## Finding a target defect formation energy among point defects in crystals that contain nitrogen

This search goes through 11 point defects in crystals that contain nitrogen to find a defect formation energy of 2.37 eV, within 0.10 eV. We calculate the defect formation energy with PBEsol in Quantum ESPRESSO 7.5 for one crystal at a time.

Earlier calculations provide the following values of the outward shift of the neighbours for the candidates.

```
candidate  crystal structure                                               defect  mean outward shift of neighbours (Å)
Ti2CN                   R-3m                          N vacancy, cell of 27 atoms                                 0.080
ZrTiN2                 P-6m2                         Ti vacancy, cell of 35 atoms                                 0.115
Sc5InN6                 P2/m            N vacancy (site 1 of 4), cell of 23 atoms                                 0.038
ZrTiNbN3                Imm2                         Zr vacancy, cell of 29 atoms                                 0.019
AlGaIn6N8               P3m1            N vacancy (site 3 of 4), cell of 31 atoms                                -0.041
HfTiN2                P4/mmm                         Hf vacancy, cell of 31 atoms                                 0.015
Si2GeN4                   Cc    Ge-on-Si antisite (site 2 of 2), cell of 28 atoms                                 0.090
Sc3Al2N5                C2/m  N vacancy (next to 1 Al and 5 Sc), cell of 29 atoms                                 0.060
Y2Sc3N5                 C2/m            N vacancy (site 3 of 3), cell of 29 atoms                                 0.105
Zr3HfN4                 R-3m                  Zr-on-Hf antisite, cell of 32 atoms                                 0.031
BN                         –                   B vacancy, sheet, cell of 31 atoms                                 0.118
```

Among point defects in crystals that contain nitrogen, a larger outward shift of the neighbours mostly goes with a higher defect formation energy, as earlier results show. The search uses this to choose its candidates.

Starting with the Zr-on-Hf antisite in Zr3HfN4, we find a defect formation energy of -0.01 eV.

A larger outward shift of the neighbours should raise the value, so we try the Ge-on-Si antisite in Si2GeN4 (0.090 Å) and find 2.30 eV.

With 2.30 eV, the Ge-on-Si antisite in Si2GeN4 meets the target of 2.37 eV, and the search ends after two runs.